Here we search among 9 crystals of space group P6_3/mmc for a longitudinal speed of sound of 3.93 km/s. A result within 0.10 km/s counts as a match. We calculate the candidates one after another with SevenNet-l3i5 in SevenNet 0.13.0.

For each candidate, the mean nearest-neighbour distance is already known from earlier calculations. The table that follows lists them.

| candidate | mean nearest-neighbour distance (Å) |
|---|---|
| HfMo2N3 | 2.21 |
| LiNi2Si | 2.35 |
| NaCuAs | 2.64 |
| Ni3Pd | 2.52 |
| Nb2Al3C4 | 2.06 |
| GaWN2 | 2.17 |
| Fe2Re | 2.43 |
| YGaPt2 | 2.73 |
| BaTiTe3 | 2.97 |

When we choose among the candidates, a pattern from earlier results helps. In crystals of space group P6_3/mmc, those with a larger mean nearest-neighbour distance mostly have a lower longitudinal speed of sound. The first candidate is BaTiTe3. Its longitudinal speed of sound comes out as 2.85 km/s. Too low. So the next pick has a smaller mean nearest-neighbour distance. NaCuAs, with 2.64 Å, gives 3.90 km/s. Because this result is within the tolerance, this crystal is the one we were looking for.